**Finding a crystal with a set lattice parameter c among crystals with the wurtzite structure**

We have 12 crystals with the wurtzite structure and want one with a lattice parameter c of 6.58 Å, allowing 0.06 Å. Calculations with r2SCAN in GPAW are made for one candidate at a time. The following table gives the mean atomic mass of all candidates, known before the search begins.

```
candidate	mean atomic mass (u)
BeTe	68.31
BAs	42.87
AgBr	93.89
CuF	41.27
CuCl	49.50
CuBr	71.72
CuI	95.22
MgSe	51.64
MgO	20.15
LiCl	21.20
AlP	28.98
PdTe	117.01
```

A useful guide comes from earlier results for crystals with the wurtzite structure. Those with a higher mean atomic mass mostly have a larger lattice parameter c, so we pick candidates with this in mind. Starting with PdTe, we obtain 7.70 Å. The value lies above the target. Moving to a lower mean atomic mass, we calculate BeTe, whose mean atomic mass is 68.31 u, and get 6.59 Å. This crystal meets the requirement, which completes the search.